# Adjusting the share of Cl replaced by Br to reach a set volume per atom in K2WCl6 (Fm-3m)

At which share of Cl replaced by Br does the volume per atom of K2WCl6 (Fm-3m) come to 30.95 Å³, within 0.30 Å³? This was determined from r2SCAN calculations performed in VASP. Runs are available at 0, 16.7, 50, 83.3 and 100 % and at no other settings.

We began at 16.7 %, which yielded 26.90 Å³.

With the value too low and only one run available, the direction was uncertain, so a second calculation was carried out at 83.3 %. It gave 30.28 Å³.

A straight line through the last two points reaches the target at about 97 %. The nearest available setting is 100 %, which gave 31.00 Å³.

The result is within the tolerance, and no further runs were needed. In total the search took three runs.